# The share of Zr replaced by Ta that gives Zr6NiGe2 (P-62m) a chosen lattice parameter a

At which share of Zr replaced by Ta does the lattice parameter a of Zr6NiGe2 (P-62m) reach 7.394 Å? A deviation of 0.030 Å is allowed. The runs use r2SCAN in VASP. The settings at which a calculation may be performed are restricted to 0, 33.3, 50, 83.3 and 100 %.

The first run is at 100 %. It gives 7.031 Å. An end setting was tried first, and the value was too low. The remaining settings all lie on one side of it. Next comes 50 %, which gives 7.324 Å.

The last two runs give a straight line. That line hits the target at roughly 38 %. So the next run is at 33.3 %. It yields 7.398 Å. The target is met within the tolerance. That ends the search after three runs.

Here are all the runs described above. They are listed in the order they were made.

| share replaced (%) | a (Å) |
|---|---|
| 100 | 7.031 |
| 50 | 7.324 |
| 33.3 | 7.398 |